For HfNbCrN3 (P3m1), the strain along [0001] under uniaxial stress is to be found at which the maximum atomic spin moment comes to 2.181 μB ± 0.006 μB. Each setting is calculated with AM05 in VASP. Before these calculations, the crystal structures had been relaxed with PBEsol. The possible settings for a run are limited to -1, 0, +1 and +2 %, so the answer has to be found among these values.

Starting at +2 %, the result is 2.261 μB.
The value obtained at the extreme setting used first is too high. This leaves only the settings on one side to be examined, beginning with +1 %, for which the calculation gives 2.221 μB.
Assuming a straight-line dependence through the last two runs, the target would be met at about 0.0 %. At 0 %, the nearest available setting, the result is 2.181 μB.
The result lies close enough to the target of 2.181 μB, and the search stops after three runs.